# A search of crystals of space group P3m1 for a given Debye temperature

Among 11 crystals of space group P3m1, one is to be found whose Debye temperature equals 291.85 K within a tolerance of 20.00 K. The candidates are calculated one after another, with PBE in CP2K 2026.2.

For each candidate, the mean nearest-neighbour distance has been calculated previously. These values are collected in the table.

| candidate | mean nearest-neighbour distance (Å) |
|---|---|
| SiGe | 2.4069 |
| Cd4TeSeS2 | 2.6456 |
| CdHg2Se3 | 2.7082 |
| CdHg2Te3 | 2.8862 |
| Al2AsN | 2.0644 |
| Si4GeC | 2.1875 |
| Cd3Te2Se | 2.7800 |
| GaBP2 | 2.0930 |
| Sn2PbC3 | 2.2283 |
| CdHg2S3 | 2.5900 |
| Al2InAs3 | 2.5123 |

Among crystals of space group P3m1, a larger mean nearest-neighbour distance has mostly been found to go with a lower Debye temperature. The choice of candidates is guided accordingly. For GaBP2, taken first, the Debye temperature comes out as 604.67 K. As the result is too high, CdHg2S3 is taken next, its mean nearest-neighbour distance of 2.5900 Å being larger. The calculation gives 176.86 K. A straight-line estimate gives a mean nearest-neighbour distance of approximately 2.4564 Å for the target. Of the candidates left, SiGe lies nearest, at 2.4069 Å, and a value of 448.13 K is found. If the last two results are joined by a straight line, the target corresponds to a mean nearest-neighbour distance of roughly 2.5124 Å. Among those not yet calculated, Al2InAs3 (2.5123 Å) is nearest, and the result is 319.18 K. On the basis of the results obtained and the rule used to guide the search, the required crystal is expected to have a mean nearest-neighbour distance between 2.5123 Å and 2.5900 Å. None of the candidates not yet calculated falls within this interval. The closest value found is that of Al2InAs3, 319.18 K, and the search is therefore ended after four runs.